Using PBE in CP2K, we looked for the biaxial strain in its plane at which the film height of ZrHfTe2Se2 (single layer) comes to 3.315 Å, allowing a deviation of 0.009 Å. The available runs are restricted to 0, +1.2, +2.4 and +3.6 %, and intermediate settings were not computed.

A first calculation at 0 % yields 3.371 Å.

With the first run at an extreme setting giving too high a value, there was only one way to go, and +2.4 % was run next, giving 3.287 Å.

By a linear estimate from the last two results the target lies near +1.6 %, so the next run was at +1.2 %, the closest available, giving 3.330 Å.

Since the target of 3.315 Å lies between the results for +1.2 % and +2.4 %, which are neighbours among the available settings, and neither is within the tolerance, the search finds no suitable setting. The best is +1.2 % with 3.330 Å. A straight line through both results meets the target near +1.6 %.

A complete list of these runs, in the order in which they were made, is given in the table that follows.

```
strain (%)  height (Å)
0                3.371
2.4              3.287
1.2              3.330
```